A search of crystals of space group P2/c that contain oxygen for a target band gap

In this example we ask which of 10 crystals of space group P2/c that contain oxygen has a band gap of 2.5 eV, within 0.1 eV. The band gap is calculated for one candidate at a time, using r2SCAN in VASP. The crystal structures used here had previously been relaxed with PBEsol.

Before we begin, we collect the known values of mean atomic mass for all candidates in a table.

```
candidate  mean atomic mass (u)
TaAlO4                    45.32
FeWO4                     50.61
MgNb2O6                   34.01
LaTaO4                    63.98
Na3SbO4                   31.84
ScTaO4                    48.32
LuTaO4                    69.99
YTaO4                     55.64
K3SbO4                    37.88
YNbO4                     40.97
```

Within crystals of space group P2/c that contain oxygen, earlier results show that the band gap is mostly larger when the mean atomic mass is higher. This observation guides the choice that follows.

For the first run we choose MgNb2O6, and obtain 0.8 eV. The result lies below the target. We therefore turn to TaAlO4, which has a higher mean atomic mass of 45.32 u, and obtain 4.2 eV. The last two results define a straight line, which reaches the target at a mean atomic mass of approximately 39.66 u. The remaining candidate nearest to this is YNbO4, with 40.97 u, and it gives 3.8 eV. We are above the target, so we look for a lower mean atomic mass. The choice falls on K3SbO4, with 37.88 u, which gives 2.6 eV. This completes the search: K3SbO4 reaches 2.6 eV, which meets the target. It took four runs in all.